### Search among crystals that contain arsenic for a crystal with a set band gap

The question addressed is which of 12 crystals that contain arsenic has a band gap of 0.563 eV, within 0.060 eV. The band gap is calculated one candidate at a time with LDA in CP2K 2026.2.

Earlier calculations provide the formation energy of every candidate, as shown below.

| candidate | formation energy (eV/atom) |
|---|---|
| AlInAsP (Pmm2) | −0.3746 |
| Ga6As4PN (Pm) | −0.3068 |
| AlGa2In2As3P2 (Cm) | −0.3232 |
| Ga3Sb2As (Imm2) | −0.1943 |
| Al5GaAs2P4 (Cm) | −0.5466 |
| Ga7SbAs5P (R3m) | −0.2924 |
| In7AsP6 (R3m) | −0.2151 |
| AlGa2InAsP3 (Cm) | −0.3896 |
| Al5As2P3 (I-4m2) | −0.5752 |
| AlGaAsN (R3m) | −0.3882 |
| Al4AsP3 (Pm) | −0.3091 |
| MgPbAs2 (P3m1) | −0.1158 |

The selection is guided by a trend seen in earlier results for crystals that contain arsenic: where the formation energy is higher, the band gap is mostly smaller.

1. A first calculation was made for Ga6As4PN, giving 0.000 eV.
2. The value is too low. The search moves to a lower formation energy. For AlGa2InAsP3, with −0.3896 eV/atom, the result is 1.226 eV.
3. Drawing a straight line through the last two results gives a formation energy of about −0.3448 eV/atom for the target. Among those left, AlGa2In2As3P2 (−0.3232 eV/atom) is nearest, and it yielded 0.549 eV.

The target of 0.563 eV is met by AlGa2In2As3P2, with 0.549 eV, after three runs in all.